Let us ask at what biaxial strain in the (0001) plane the in-plane stress of CrMoCN (P3m1) equals 13.9 GPa, allowing a tolerance of 1.0 GPa. The answer comes from calculations with PBEsol, made in CP2K 2026.2. Only a discrete set of settings can be examined here, namely -2, -1, +1 and +2 %.

A first calculation at -1 % yields -7.6 GPa. It helps here to recall that more stretching needs more tensile stress. The value obtained so far is too low, so the next run uses +2 %, on the side this indicates, and yields 13.7 GPa. With this result inside the tolerance, the search is complete. It took two runs.